# Finding the pressure that gives SiGeN2O (Cc) a wanted minimum direct gap

Here we search for the pressure that gives SiGeN2O (Cc) a minimum direct gap of 3.67 eV, within 0.04 eV, using PBE in GPAW with local orbitals. Only the settings 0, 2, 4 and 6 GPa are available for runs.

Start with 2 GPa: the result is 3.74 eV. That is too high, and one run does not show which way to go, so we try 4 GPa. It gives 3.91 eV. The result moved away from the target. The next run is on the other side, at 0 GPa, and gives 3.54 eV. Here the search ends without a match. The results for 0 GPa and 2 GPa bracket 3.67 eV, but neither is close enough. The best available is 2 GPa, giving 3.74 eV. Straight-line interpolation puts the target at about 1.3 GPa.